# Determination of the pressure at which MoS2 (P6_3/mmc) attains a specified lattice parameter c

At which pressure does the lattice parameter c of MoS2 (P6_3/mmc) come to 11.7090 Å, to within 0.0200 Å? This is answered here by PBE+D3(BJ) calculations using VASP. No settings other than 0, 1.5, 3 and 4.5 GPa are available for runs.

Starting at 0 GPa, the calculation yields 12.0707 Å. A value that is too high has been obtained up to this point. Given that pressure usually shortens the lattice parameters, the next run is made at 1.5 GPa. The result is 11.8568 Å. On a straight line through the last two results the target lies near 2.5 GPa. This is approximated by 3 GPa, which gives 11.7011 Å. The result agrees with the target, 11.7090 Å, to within the tolerance. The search is therefore stopped.